At what thickness of a film with (101) faces does the band gap of GeO2 (rutile) equal 4.132 eV to within 0.090 eV? This is determined by r2SCAN calculations in the unnamed code. The set of permitted settings is restricted to 4.8, 7.3, 9.7 and 12.1 Å.

A first calculation at 9.7 Å returns 2.531 eV. Since the result lies below the target and one run fixes no direction, a further run is made at 4.8 Å. It yields 4.190 eV. The result lies within the tolerance, so the search ends here.